We look for the pressure that brings the mean nearest-neighbour distance of AlCu2Ir (R3m) to 2.440 Å, within 0.002 Å, using PBEsol calculations in VASP 6.6.1. The accessible settings are limited to 0, 2.5, 5 and 7.5 GPa.

At 7.5 GPa the first run gives 2.430 Å. 2.5 GPa is chosen next, because the value is too low and pressure usually brings the atoms closer together. It gives 2.451 Å. A linear estimate from the last two runs gives about 5.1 GPa. The next run uses the nearest setting, 5 GPa, and gives 2.440 Å. This lies within the tolerance of the target, so no further run is needed. Total: three runs.